Task: find which of 11 crystals with the zinc-blende structure has a minimum direct gap of 1.57 eV, within 0.10 eV. The minimum direct gap is calculated for one candidate at a time, with RPBE+D3 in GPAW 26.7.0. From earlier calculations, the volume per atom of every candidate is known. It is listed below.

<table>
<tr><th>candidate</th><th>volume per atom (Å³)</th></tr>
<tr><td>ZnSe</td><td>22.812</td></tr>
<tr><td>GaAs</td><td>23.628</td></tr>
<tr><td>InP</td><td>26.101</td></tr>
<tr><td>GaN</td><td>12.097</td></tr>
<tr><td>SiC</td><td>10.508</td></tr>
<tr><td>AlSb</td><td>29.637</td></tr>
<tr><td>BP</td><td>11.722</td></tr>
<tr><td>BAs</td><td>13.868</td></tr>
<tr><td>AlAs</td><td>23.225</td></tr>
<tr><td>GaP</td><td>21.060</td></tr>
<tr><td>AlP</td><td>20.654</td></tr>
</table>

Earlier results for crystals with the zinc-blende structure show that a larger volume per atom mostly goes with a smaller minimum direct gap. This guides the choice. Run 1 is AlP. The minimum direct gap comes out at 3.30 eV. Too high. We choose AlSb, with a larger volume per atom of 29.637 Å³. It gives 1.51 eV. That matches the target of 1.57 eV. This is the crystal sought.